# Identifying a crystal with a prescribed band gap among crystals that contain gallium

To find a crystal among 16 crystals that contain gallium whose band gap equals 2.5 eV within 0.1 eV, we calculated the band gap candidate by candidate using PBE in SIESTA. Structural relaxation had been carried out separately with PBEsol before the properties were computed. The table below gives the known mean atomic mass for every candidate.

```
candidate,mean atomic mass (u)
GaAl3N4 (P6_3mc),26
Sc2GaN3 (P-3m1),34
ScGa2InO6 (P-3m1),40
Al2Ga2GeO8 (C2/m),30
ZnGa4CdO8 (F-43m),42
YGa7N8 (Cmmm),43
Y2Sc6AlGaN10 (P1),34
ZnGa4 (Ccce),69
Al4GaBN6 (P3m1),23
VGaGe2 (P3m1),66
SrHfGa2O6 (Imm2),50
ScGaO3 (R32),33
Ga4InAs2P3 (R3m),64
GaFe2N (P2_1),49
AlGa2N3 (I-4m2),35
GaAlP2 (P3m1),40
```

Among crystals that contain gallium, earlier results indicate that a higher mean atomic mass is mostly accompanied by a smaller band gap. This relation was used to select the next candidate.

The initial calculation, for Ga4InAs2P3, gives 0.9 eV. This is below the target, so we turned to a crystal with a lower mean atomic mass, namely GaFe2N (49 u), which gives 0.0 eV. Contrary to the rule of thumb, the result for GaFe2N moved away from the target, indicating that the mean atomic mass is not the sole factor, and the search continued with the remaining candidates. As the value lies below the target, the search continued with GaAl3N4, which has a lower mean atomic mass of 26 u and gives 3.6 eV. A straight line through the last two results puts the target at a mean atomic mass of about 33 u. Of those left, ScGaO3 comes nearest (33 u), and it gives 3.9 eV. The value for ScGaO3 departs further from the target, against the expected trend, so the mean atomic mass evidently does not determine the outcome on its own. We nevertheless continued the search. As the value lies above the target, the search continued with YGa7N8, which has a higher mean atomic mass of 43 u and gives 0.0 eV. Going by a linear estimate through the last two results, the target lies at a mean atomic mass near 37 u. Among the remaining crystals, AlGa2N3 is closest with 35 u, and it gives 2.5 eV. This crystal is therefore the one sought, and the search ended after six runs.